At which biaxial strain in the (001) plane does the density of BaPCl (Cc) reach 3.88 g/cm³, within 0.01 g/cm³? Calculations with PET-OMAD-S in UPET 0.3.1 answer this. No setting other than -3, -2, -1 and 0 % can be run.

The run at -3 % comes first and gives 3.92 g/cm³. -1 % is run next, because the value is too high and stretching a crystal usually lowers its density. It gives 3.84 g/cm³.

From a straight line through the last two runs, the estimate is -2.0 %. The run at -2 %, nearest to it, gives 3.88 g/cm³. That matches 3.88 g/cm³ within tolerance, so the search stops here, after three runs.